## Setting the mean nearest-neighbour distance of AlGaIn2P4 (R3m) by varying the pressure

We ask at which pressure the mean nearest-neighbour distance of AlGaIn2P4 (R3m) reaches 2.398 Å, within 0.002 Å. We answer this with r2SCAN+D3(BJ) calculations in VASP 6.6.1. Calculations are available only at 0, 1, 2 and 3 GPa.

We start at 0 GPa. This gives 2.412 Å.
The result to date is too high. The next step follows from the fact that pressure usually brings the atoms closer together. Setting 1 GPa gives 2.403 Å.
A linear estimate from the last two runs points to about 1.6 GPa. We run the closest available setting, 2 GPa. This yields 2.395 Å.
The search ends without a setting inside the tolerance. The target, 2.398 Å, falls between the results of the neighbours 1 GPa and 2 GPa. Of these, 2 GPa is closer, at 2.395 Å. A linear estimate places the target at about 1.6 GPa.